### The biaxial strain in the (110) plane at which PbO (P4/nmm) reaches a target volume per atom

We search for the biaxial strain in the (110) plane that sets the volume per atom of PbO (P4/nmm) to 19.89 Å³ within 0.08 Å³. Each run uses r2SCAN+rVV10 in VASP. Calculations are available only at -1.5, 0, +1.5 and +3 %.

We start at +1.5 %. This gives 20.40 Å³. The current result is too high. It is known that stretching a crystal usually gives it more volume. This points to 0 %, which yields 19.87 Å³. With this result inside the tolerance, the search stops.